Which of the crystals that contain copper has the desired mean nearest-neighbour distance

Among 12 crystals that contain copper, the task is to identify a crystal whose mean nearest-neighbour distance equals 2.561 Å within 0.030 Å. Each candidate in turn is calculated with r2SCAN in the unnamed plane-wave code. The table below lists the candidates together with their mean atomic mass, which is already known.

| candidate | structure | mean atomic mass (u) |
|---|---|---|
| AlCuPt2 | I-4m2 | 120.17 |
| InCuSeS | Pm | 72.35 |
| TiAlCoCu | P4mm | 49.33 |
| Cu2Ag | cubic Laves | 78.32 |
| MgCu2 | cubic Laves | 50.47 |
| La2CdCu | P4/mmm | 113.44 |
| KNa2CuO2 | I4mm | 30.10 |
| NaCuAg2I4 | P-42m | 101.23 |
| MgCu2SiS4 | I-42m | 38.47 |
| AlCu3 | P6_3/mmc | 54.41 |
| AlGaCu2Se2O2 | C2 | 51.72 |
| AlNi2Cu | P3m1 | 51.98 |

Among crystals that contain copper, earlier results show that those with a higher mean atomic mass mostly also have a larger mean nearest-neighbour distance. This trend guided the choice of candidates. Starting with NaCuAg2I4, the calculated mean nearest-neighbour distance is 2.735 Å. The value exceeds the target, and the search therefore moves to a lower mean atomic mass. For Cu2Ag, with a mean atomic mass of 78.32 u, the result is 2.571 Å. With this result the search is complete: this crystal is the one that was looked for, and it took two runs to find it.